**A target band gap among crystals that contain barium**

Among 15 crystals that contain barium, we look for a band gap of 1.589 eV with a tolerance of 0.100 eV. The band gap of each candidate is calculated with PBEsol in FLEUR MaX-R8.1, one at a time. The structures used here are not relaxed with the same method. They were relaxed earlier with r2SCAN.

The mean atomic mass is known for all candidates and is given below.

| candidate | mean atomic mass (u) |
|---|---|
| BaTiO3 (P4mm) | 47 |
| Ba2PbO4 (I4/mmm) | 78 |
| BaPd2As2 (I4/mmm) | 100 |
| Ba2Sr2CaO5 (Cm) | 57 |
| BaMg2As2 (P-3m1) | 67 |
| Ba3InO (Pm-3m) | 109 |
| Ba3SeS2 (P-3m1) | 93 |
| BaPbO3 (Imma) | 79 |
| Ba2CdS3 (Pnma) | 81 |
| Ba2ZrTiO6 (Fm-3m) | 51 |
| BaPt5 (P6/mmm) | 185 |
| Ba2TaGaO6 (Fm-3m) | 62 |
| Ba3NaN (P6_3/mmc) | 90 |
| BaPb3O4 (I4mm) | 103 |
| BaRh2As2 (I4/mmm) | 99 |

Earlier results for crystals that contain barium show that those with a higher mean atomic mass mostly have a smaller band gap. This rule guides the choice of the next candidate.

First, Ba2TaGaO6 is calculated. The result is a band gap of 3.940 eV.

The value exceeds the target, so a crystal with a higher mean atomic mass comes next. For Ba3InO, with 109 u, the result is 0.000 eV.

From the last two results, a straight line points to a mean atomic mass near 90 u. Ba3NaN is nearest among those left, with 90 u, and gives 0.000 eV.

The result is below the target. The next choice is a crystal with a lower mean atomic mass: BaMg2As2, at 67 u. It gives 1.018 eV.

No crystal was found. To see why the search stops, compare two facts. First, the results so far and the search rule require a mean atomic mass between 62 u and 67 u. Second, none of the candidates not yet tried lies in that range. The result nearest to the range was 1.018 eV, for BaMg2As2.